For PtIrSi2 (P2_1/m), the biaxial strain in the (001) plane is sought at which the volume per atom equals 14.71 Å³ within a tolerance of 0.03 Å³. The volume per atom is calculated with PBE using VASP 6.6.1. Calculations are available only at -3.6, -2.4, -1.2 and 0 %.

Initially, a run is made at 0 %. It returns 14.92 Å³. Because stretching a crystal usually gives it more volume, a value that is too high points to −1.2 % as the next setting. This run gives 14.72 Å³. This lies within the tolerance, and no further runs are required.